Adjustment of biaxial strain in its plane to set the ionisation energy of SbAsTe2Se (single layer)

The ionisation energy of SbAsTe2Se (single layer) was to be brought to 5.16 eV, within 0.02 eV, by choice of the biaxial strain in its plane. The runs used PBE in VASP. Runs were possible only at the following settings: 0, +1.5, +3 and +6 %.

The first run, at 0 %, gave 4.95 eV. After the first run at an extreme setting gave a value that was too low, the search was limited to settings on one side. The result for +1.5 % was 5.06 eV. A straight line through the last two runs reached the target at about +2.9 %. The nearest setting available, +3 %, gave 5.15 eV. With this the target was reached within the tolerance. The search took three runs in total.